Finding the pressure that gives CuPt3 (Pmmm) the wanted density

Question: at which pressure does CuPt3 (Pmmm) reach a density of 18.355 g/cm³, to within 0.040 g/cm³? The answer comes from PBE calculations run in VASP. The available runs cover 0, 2.5, 5, 7.5 and 10 GPa, and nothing in between or beyond.

At 5 GPa, the first result is 18.536 g/cm³.

So far the result is too high. We know that pressure raises the density, so the search moves to 0 GPa. That run gives 18.140 g/cm³.

From the last two runs, a linear estimate gives roughly 2.7 GPa. The next run is at 2.5 GPa, the nearest available, and gives 18.343 g/cm³.

This is close enough to the target of 18.355 g/cm³, and the search ends after three runs.